### Dependence of the density of La3NbO7 (Cmcm) on share of La replaced by Y

Sought: the share of La replaced by Y that gives La3NbO7 (Cmcm) a density of 5.62 g/cm³ ± 0.03 g/cm³. Method: PBE. Program: VASP 6.6.1. Calculations are available only at 0, 33.3, 66.7, 83.3 and 100 %.

The search begins at 66.7 % with a result of 5.68 g/cm³.

Too high, and with a single point the direction is undetermined. A second run at 83.3 % yields 5.53 g/cm³.

No available setting reaches 5.62 g/cm³ within the tolerance. The two results that enclose it come from the neighbouring settings 66.7 % and 83.3 %. 66.7 % is the closer one, with 5.68 g/cm³. Linear interpolation places the target at about 73 %.